This search looks for the thickness of a hydrogen-capped film with (111) faces that gives Si (diamond) a band gap of 1.77 eV, within 0.03 eV. All runs use HSE06 in VASP 6.6.1. The input structures had been relaxed with PBEsol first. The choice is limited to 6.3, 9.4, 12.6 and 15.7 Å. Runs at other settings are not possible.

First setting 15.7 Å. The value comes out as 1.51 eV. Run one was at an extreme setting. The value was below the target. Only one direction is left to search. 12.6 Å was tried next. Result: 1.60 eV. The last step went the right way but not far enough. The next run is at 6.3 Å. It gives 2.09 eV. The target lies between the results at 6.3 Å and 12.6 Å. The next run is at 9.4 Å, between the two. It gives 1.76 eV. The target was 1.77 eV. This result is within the tolerance. No further runs are needed.